The aim is to identify, among 12 crystals of two elements, one with a linear thermal expansion coefficient at 300 K of 3.99 ×10⁻⁶/K within 0.70 ×10⁻⁶/K. The candidates are calculated one after the other with PET-OMAD-S in UPET.

From earlier calculations, the Debye temperature is known for each of the candidates. The table below gives these values.

| candidate | structure | elastic Debye temperature (K) |
|---|---|---|
| WAs2 | C2/m | 350 |
| BaF2 | fluorite | 262 |
| PtIr3 | Cu3Au type | 405 |
| Al2Mo | P4/mmm | 436 |
| NbN | WC type | 711 |
| VMo3 | Fm-3m | 401 |
| PtRh | P4/mmm | 371 |
| AlN | zinc blende | 898 |
| PtGe2 | fluorite | 128 |
| SiPb2 | fluorite | 89 |
| V2C | CdI2 type | 587 |
| Al3Cu | I4/mmm | 355 |

The choice is guided by a trend seen in earlier results for crystals of two elements: among them, a higher Debye temperature mostly goes with a smaller linear thermal expansion coefficient at 300 K.

The search begins with VMo3, and its linear thermal expansion coefficient at 300 K is found to be 5.20 ×10⁻⁶/K.

A crystal with a higher Debye temperature is needed because the last value is too high. The choice falls on PtIr3 (Debye temperature 405 K), which gives 7.72 ×10⁻⁶/K.

The calculation for PtIr3 leads away from the target, contrary to the rule of thumb. Other factors besides the Debye temperature must be involved, and the search is resumed. A crystal with a higher Debye temperature is needed because the last value is too high. The choice falls on Al2Mo (Debye temperature 436 K), which gives 4.42 ×10⁻⁶/K.

The result lies within the tolerance of the target, so this is the crystal that was looked for, and the search is concluded after three runs.